## Adjusting the share of Al replaced by In to reach a target lattice parameter c in GaAlP2 (Pm)

The question was at which share of Al replaced by In the lattice parameter c of GaAlP2 (Pm) comes to 11.2687 Å, within 0.0300 Å. I answered it by calculations with MACE-MPA-0 in MACE 0.3.16. As it stands, we can compute results at 0, 25, 50, 75 and 100 % and at no other settings.

The calculation at 100 %, the first of the series, gave 11.5516 Å. With the extreme setting of the first run giving too high a result, every remaining candidate lay on a single side of it. Of these, 75 % was tried next, and the calculation returned 11.4281 Å. On a straight line through the two latest runs, the target falls at about 43 %. The run at 50 %, the closest available, gave 11.2827 Å. As this is within the tolerance, no further runs were needed. The search took three runs in total.